The task is to find, among 17 crystals of space group R3 that contain silicon, a crystal whose elastic constant C12 is 85.8 GPa, within 3.0 GPa. Each candidate is calculated in turn with PET-OMat-S as implemented in UPET. As a starting point, the table below gives the formation energy of each candidate, taken from earlier calculations.

| candidate | formation energy (eV/atom) |
|---|---|
| CrIr3Si4 | -0.4792 |
| Mn3CoSi4 | -0.4991 |
| MnCrIr6Si8 | -0.5083 |
| Ti3FeSi4 | -0.4759 |
| V3NiSi4 | -0.4271 |
| CrCo3Si4 | -0.4691 |
| NiRu3Si4 | -0.5973 |
| Ru4SiSn3 | -0.0948 |
| Co6NiPdSi8 | -0.5370 |
| Si3Pb3N8 | 0.2084 |
| Fe4Si3Ge | -0.3841 |
| Co3PdSi4 | -0.5020 |
| Ti3Si3N8 | -1.1036 |
| Co7NiSi8 | -0.5978 |
| Fe4Si3Pb | -0.0049 |
| CrPt3Si4 | -0.4081 |
| Si11C | 0.0926 |

Earlier results for crystals of space group R3 that contain silicon show that those with a higher formation energy mostly have a lower elastic constant C12. This tendency guides the choice among the candidates. For Ru4SiSn3, the first candidate, the elastic constant C12 comes out as 120.9 GPa. Because this is too high, the search moves to Si3Pb3N8, a crystal with a higher formation energy of 0.2084 eV/atom. Its result is 80.0 GPa. A linear estimate from the last two results places the target near a formation energy of 0.1654 eV/atom. The closest remaining candidate is Si11C (0.0926 eV/atom), which yields 55.2 GPa. The result for Si11C moved away from the target, against the rule of thumb, so the formation energy is not all that counts. The search continues. With the result below the target, we continue with Fe4Si3Pb, whose formation energy is lower at -0.0049 eV/atom. It gives 83.7 GPa. No further crystals need to be examined, since this one meets the target within the tolerance.